We want the share of Sb replaced by As at which the volume per atom of GaAlSb2 (Cm) reaches 24.220 Å³, within 0.300 Å³. SevenNet-0+D3(BJ) calculations in SevenNet answer this. Only a fixed set of settings is available: 0, 25, 50, 75 and 100 %.

We begin with 100 %. This gives 22.826 Å³.

With the first run placed at the extreme end of the range and its result too low, the search could only move in one direction. 75 % was therefore tried next, giving 24.098 Å³. We are within the tolerance now, and the search stops after two runs.